### Search among crystals with the fluorite structure that contain silicon for a crystal with a given formation energy

I want to find, among 9 crystals with the fluorite structure that contain silicon, one with a formation energy of -0.462 eV/atom, within 0.030 eV/atom. I compute the candidates one after another with PET-OMat-S in UPET.

Earlier calculations give the following mean nearest-neighbour distance for the candidates.

| candidate | mean nearest-neighbour distance (Å) |
|---|---|
| PdSi2 | 2.51 |
| IrSi2 | 2.48 |
| PtSi2 | 2.53 |
| ThSi2 | 2.94 |
| CrSi2 | 2.44 |
| CoSi2 | 2.32 |
| NiSi2 | 2.35 |
| FeSi2 | 2.34 |
| ZrSi2 | 2.72 |

In earlier results for crystals with the fluorite structure that contain silicon, the ones with a larger mean nearest-neighbour distance have mostly shown a higher formation energy. This guides which candidate I try next. The first candidate is PdSi2, which gives -0.211 eV/atom. The last value is too high. I continue with FeSi2, whose mean nearest-neighbour distance of 2.34 Å is smaller, and get -0.255 eV/atom. The value is above the target. I move to CoSi2, whose mean nearest-neighbour distance is smaller (2.32 Å), and obtain -0.444 eV/atom. This is the crystal sought. The search is complete.